Which of 16 crystals that contain silicon has a density of 2.77 g/cm³, within 0.20 g/cm³? The candidates were calculated one at a time with PBEsol in GPAW to answer this. For every candidate, the table below gives the mean atomic mass, which was known beforehand.

<table>
<tr><th>candidate</th><th>structure</th><th>mean atomic mass (u)</th></tr>
<tr><td>Hf3Si4Ge7</td><td>Cm</td><td>82.59</td></tr>
<tr><td>Rb4SiO4</td><td>P-1</td><td>48.22</td></tr>
<tr><td>Ti2SiCN2</td><td>P3m1</td><td>27.31</td></tr>
<tr><td>Si2GeC</td><td>P-4m2</td><td>35.20</td></tr>
<tr><td>NbVWSi6</td><td>Fmm2</td><td>55.13</td></tr>
<tr><td>SiSn2Pb</td><td>P3m1</td><td>118.18</td></tr>
<tr><td>Si3C</td><td>C2/m</td><td>24.07</td></tr>
<tr><td>Zn4SiGe3As8</td><td>C2</td><td>69.18</td></tr>
<tr><td>HgSiB2C</td><td>Pmn2_1</td><td>52.46</td></tr>
<tr><td>Si3GeC4</td><td>P3m1</td><td>25.62</td></tr>
<tr><td>Co2SiGe</td><td>P2_1/m</td><td>54.65</td></tr>
<tr><td>TiSi3O8</td><td>P3</td><td>21.68</td></tr>
<tr><td>ZrSi2</td><td>Cmcm</td><td>49.13</td></tr>
<tr><td>ZnCu2SiS4</td><td>Pmn2_1</td><td>43.60</td></tr>
<tr><td>Ta3Mo3Si2C4</td><td>P3m1</td><td>77.91</td></tr>
<tr><td>ZrCuSi2</td><td>P4/nmm</td><td>52.73</td></tr>
</table>

Earlier results for crystals that contain silicon show that those with a higher mean atomic mass mostly have a higher density, and this guided the choice of candidates. Co2SiGe is taken first, and its density comes to 7.52 g/cm³. Since the result lies above the target, the next candidate has a lower mean atomic mass. It is TiSi3O8, at 21.68 u, and it gives 2.05 g/cm³. The two most recent results, joined by a straight line, point to a mean atomic mass near 26.02 u, and Si3GeC4, with 25.62 u the closest of those left, gives 3.94 g/cm³. To bring the value down, the search moves to a lower mean atomic mass and takes Si3C (24.07 u), which gives 2.69 g/cm³. This is the crystal that was sought, and the search ends here.